We want the biaxial strain in the (0001) plane that brings the density of Cd5Te4Se (R3m) to 5.545 g/cm³. A deviation of up to 0.010 g/cm³ is accepted. The runs use PET-OMat-S, in UPET. Bear in mind that the runs are limited to -3.6, -2.4, -1.2 and 0 %.

At 0 %, the starting point, the value is 5.459 g/cm³. The result so far is too low. Physics gives a guide here: stretching a crystal usually lowers its density. Following it, we choose −2.4 % and obtain 5.627 g/cm³. On a straight line through the last two results, the target lies at about −1.2 %. At −1.2 %, the nearest available setting, we get 5.544 g/cm³. That lies within the tolerance. The search is complete after three runs.